Using CP2K with LDA, runs at several values of the pressure are made until the lattice parameter a of ZnS (P6_3mc) is within 0.003 Å of 3.729 Å. Runs are available only at the following settings: 0, 1.5, 3 and 4.5 GPa.

The search starts at 0 GPa, which gives 3.751 Å. So far the result is too high. It is known that pressure usually shortens the lattice parameters, which points the search toward 1.5 GPa. That run gives 3.730 Å. This is close enough to 3.729 Å, so no further runs are needed.